# Finding the biaxial strain in the (0001) plane that gives GeTe (R3m) the wanted in-plane stress

At which biaxial strain in the (0001) plane does the in-plane stress of GeTe (R3m) come to 1.365 GPa, within 0.200 GPa? We answer this with PBEsol calculations in VASP. We can only run the calculation at -1.5, -0.75, +0.75 and +1.5 %.

To begin with, we calculate at +0.75 % and get 0.727 GPa. So far the result is too low. We know that more stretching needs more tensile stress, and that points the search toward +1.5 %. The run with +1.5 % gave 1.440 GPa. This is close enough to the target of 1.365 GPa, and the search ends after two runs. If we interpolate between the runs, the value of exactly 1.365 GPa lies at about +1.421 %.